This brief looks for the strain along [100] under uniaxial stress at which CuF2 (Pbca) has a uniaxial stress of −0.63 GPa, to within 0.07 GPa. The calculations use rVV10 and are run with the unnamed plane-wave code. For reference, the available settings are -1, -0.5, +0.5 and +1 %, and no others.

Starting at −0.5 %, the calculation gives −0.34 GPa.

It is known that more stretching needs more tensile stress. With the current value too high, the next setting to try is −1 %, which yields −0.67 GPa.

With this, the target of −0.63 GPa is reached within the tolerance, and no further runs are needed.